Using VASP with PBE, I determine at which strain along [110] under uniaxial stress the density of TaMoC2 (P4/mmm) is 11.477 g/cm³, to within 0.020 g/cm³. My calculations are restricted to the settings -2, -1, 0, +1 and +2 %, so I cannot evaluate any value in between.

The first run, at -1 %, gives 11.596 g/cm³. The result so far is too high. Since stretching a crystal usually lowers its density, I move to +1 %, which gives 11.446 g/cm³. With the target between the values at -1 % and +1 %, the next run is at 0 %. It yields 11.521 g/cm³. No available setting meets the tolerance. The target of 11.477 g/cm³ lies between the results for 0 % and +1 %, which are neighbouring settings, but neither result is close enough. The closer of the two is +1 %, at 11.446 g/cm³. A straight line between the two results reaches 11.477 g/cm³ at about +0.6 %.